We search for the share of Ga replaced by Gd that sets the formation energy of Ga2O3 (C2/m) to −2.221 eV/atom within 0.060 eV/atom. Each run uses r2SCAN in the unnamed plane-wave code. Calculations are available only at 0, 25, 50, 75 and 100 %.

The initial setting is 25 %. It yields −2.404 eV/atom. The result lies below the target. A second run at 50 % is needed to find the direction. It yields −2.745 eV/atom. A linear estimate from the last two runs points to about 12 %. We run the closest available setting, 0 %. This yields −2.088 eV/atom. Settings 0 % and 25 % are adjacent, and their results enclose the target of −2.221 eV/atom. Neither is within the tolerance. The search therefore ends without a match. The nearest result is −2.088 eV/atom, obtained with 0 %. Interpolation suggests about 11 %.